**In search of the right strain along [0001] under uniaxial stress: the minimum direct gap of GaCuO2 (P6_3/mmc)**

The aim here is to find the strain along [0001] under uniaxial stress at which GaCuO2 (P6_3/mmc) attains a minimum direct gap of 2.423 eV, to within 0.010 eV. The answer comes from calculations with mBJ, run in VASP 6.6.1. The geometries were not optimised in these calculations but taken from an earlier relaxation with PBEsol. Within this study, a crystal can be computed at -1, 0, +1 and +2 % only.

An initial run is made at +1 %, and it gives 2.487 eV.

The value exceeds the target. Since one point alone gives no direction, a further run follows at −1 %, yielding 2.627 eV.

A straight line through the last two runs reaches the target at about +1.9 %. The nearest available setting is +2 %, which gives 2.417 eV.

The result falls within the tolerance, which concludes the search.